The question is which strain along [110] under uniaxial stress brings the volume per atom of Ba2SnPbO6 (P4/mmm) to 14.922 Å³, within 0.008 Å³. It is answered by r2SCAN calculations carried out with VASP. Runs are available at -1, -0.5, 0, +0.5 and +1 % and at no intermediate or further settings.

The first calculation is done at -1 % and gives 14.904 Å³. Because stretching a crystal usually gives it more volume, a value that is too low indicates which side to search. The next setting was -0.5 %, and the result was 14.945 Å³. The search ends without a setting that fits. Between -1 % and -0.5 %, two neighbouring settings, the result passes 14.922 Å³, yet neither is close enough. The best is -1 % at 14.904 Å³. Interpolating linearly gives about -0.78 % for the target.